### Searching among mercury-doped crystals that contain arsenic for a target substitution energy

Looking for a substitution energy of 1.091 eV within 0.050 eV among 8 mercury-doped crystals that contain arsenic, calculating one candidate at a time with SevenNet-l3i5 in SevenNet 0.13.0. From earlier calculations we already know the distance to the site's neighbours for every candidate. Here they are:

| candidate | crystal structure | defect | mean distance to neighbours (Å) |
|---|---|---|---|
| GaInSbAs | P3m1 | Hg-doped, cell of 36 atoms | 2.7567 |
| Al2GaAsP2 | P3m1 | Hg-doped, cell of 24 atoms | 2.5966 |
| Ga4InAs5 | R3m | Hg-doped, cell of 40 atoms | 2.6354 |
| AlInAsP | R3m | Hg-doped, cell of 28 atoms | 2.5798 |
| In3CuAs2Te2 | P-4m2 | Hg-doped, cell of 32 atoms | 2.8540 |
| Ga3AlAs4 | Pm-3m | Hg-doped, cell of 32 atoms | 2.8556 |
| Al2In5AsP6 | Imm2 | Hg-doped, cell of 28 atoms | 2.5924 |
| Al2Ga2AsN3 | P3m1 | Hg-doped, cell of 32 atoms | 2.2376 |

Earlier results for mercury-doped crystals that contain arsenic show that those with a larger distance to the site's neighbours mostly have a lower substitution energy, which helps pick the next candidate. Hg-doped In3CuAs2Te2 goes first and gives 0.190 eV. Below target. Next is Hg-doped GaInSbAs, with a smaller distance to the site's neighbours (2.7567 Å). Result: 0.554 eV. From a straight line through the last two results, we'd want a distance to the site's neighbours near 2.6132 Å. Hg-doped Al2GaAsP2 comes nearest (2.5966 Å) and gives 1.816 eV. Going by a linear estimate, the target sits at a distance to the site's neighbours of about 2.6886 Å. We ran Hg-doped Ga4InAs5 (2.6354 Å), the closest left, and got 1.051 eV. This one fits 1.091 eV within the tolerance, so the search ends here after four runs.